The task is to find the pressure at which Co4Si3Ge (R3) has a lattice parameter c of 7.8412 Å, within 0.0050 Å. The runs use GFN1-xTB in tblite 0.8.0. The setting must be one of 0, 2.5, 5 and 7.5 GPa, as no other runs are possible.

At 0 GPa, the first run gives 7.8742 Å. Here the value is too high. It is known that pressure usually shortens the lattice parameters, so 2.5 GPa is chosen next. The run gives 7.8389 Å. That result is close enough to the target of 7.8412 Å, and the search stops after two runs.